Goal: find the biaxial strain in the (010) plane that gives Nb2O5 (C2/m) a density of 4.46 g/cm³, to within 0.01 g/cm³. Each run is a MACE-MPA-0+D3(BJ) calculation in MACE. The available settings are -2, -1, 0, +1 and +2 %. No other settings can be run.

The first run, at +1 %, gives 4.30 g/cm³. Because stretching a crystal usually lowers its density, a result that is too low calls for a move toward 0 %. That run gives 4.35 g/cm³. From the last two runs, a straight line hits the target at roughly -2.2 %. At -2 %, the closest setting, the result is 4.46 g/cm³. That matches 4.46 g/cm³ within the tolerance, and the search is done.

All runs described above are listed here in order.

| strain (%) | density (g/cm³) |
|---|---|
| 1 | 4.30 |
| 0 | 4.35 |
| -2 | 4.46 |